## Picking out one of the crystals of space group R3m by its minimum direct gap

Using rSCAN in VASP, we calculate the minimum direct gap of 12 crystals of space group R3m one at a time until one reaches 1.41 eV, within 0.10 eV. We already know the volume per atom of each candidate from previous calculations. The values are as follows.

```
candidate,volume per atom (Å³)
GaAlSb2,29.238
AlGaO3,9.619
Al3GaAs2P2,21.584
AlBiO3,12.784
Tl3AsS3,27.593
BaTiO3,13.089
HfSiC2,13.052
Al2O3,8.977
MgHgTeSe,30.999
Al3B2As3P2,18.207
Cd5Se4S,28.188
Al2AsP,21.604
```

Earlier results for crystals of space group R3m show that those with a larger volume per atom mostly have a smaller minimum direct gap. We use this to guide the choice.

We begin the search with AlGaO3 and obtain 3.40 eV. The value is too high. Next comes Al3GaAs2P2, whose volume per atom of 21.584 Å³ is larger, and it gives 2.08 eV. Joining the last two results with a straight line, we expect the target near a volume per atom of 27.657 Å³. The nearest candidate left is Tl3AsS3, with 27.593 Å³. It yields 1.39 eV. The result lies within the tolerance of the target, which makes this the crystal we seek.